**Finding the share of Cl replaced by Br that gives CsCdCl3 (cubic perovskite) the band gap I want**

Which share of Cl replaced by Br brings the band gap of CsCdCl3 (cubic perovskite) to 1.19 eV, within 0.05 eV, can be answered with PBEsol calculations in GPAW 26.7.0, and that is what was done here. The choice is restricted to 0, 33.3, 66.7, 83.3 and 100 %, since those are the only settings at which runs can be made.

A first calculation at 100 % comes out at 0.68 eV. The first run used the setting at the very end of the range, and its result was too low, so the search continued with the settings on the only side left, beginning with 66.7 %. It gave 0.90 eV. Following a linear estimate based on the last two runs, the target lies near 23 %. The nearest available choice, 33.3 %, gives 1.22 eV. That meets the target within the tolerance, so we can stop here.

The table below lists every run from the steps above, in the order they were carried out.

```
share replaced (%)	band gap (eV)
100	0.68
66.7	0.90
33.3	1.22
```